The aim is to find the share of As replaced by Sb at which the lattice parameter a of AlInAsP (Pmm2) reaches 4.17 Å, within 0.01 Å. This is determined with r2SCAN calculations in the unnamed plane-wave code. Runs are available at 0, 33.3, 66.7 and 100 % and at no intermediate or further settings.

Starting at 100 %, the calculated value is 4.22 Å.

With the first run at the edge of the range giving too high a value, the search could only move in one direction. 66.7 % was therefore used next and gave 4.17 Å. At 66.7 %, the result of 4.17 Å meets the target of 4.17 Å. In total two runs were needed.